At which pressure does the mean nearest-neighbour distance of NiPdPt2Ge4 (Pm) reach 2.442 Å, within 0.001 Å? Calculations with WC in SIESTA answer this. Only the values 0, 1.5, 3, 4.5 and 6 GPa can be sampled in the calculations.

The first run, at 6 GPa, gives 2.436 Å.

The value so far is too low. We know that pressure usually brings the atoms closer together. The next run therefore used 4.5 GPa. It gave 2.439 Å.

A straight line through the last two runs reaches the target at about 3.0 GPa. The nearest available setting is 3 GPa, which gives 2.444 Å.

None of the available settings fits. The target of 2.442 Å lies between the results of the neighbouring settings 3 GPa and 4.5 GPa. Neither is close enough. The best is 3 GPa, which gives 2.444 Å. By a straight line, the target would be reached at about 3.6 GPa.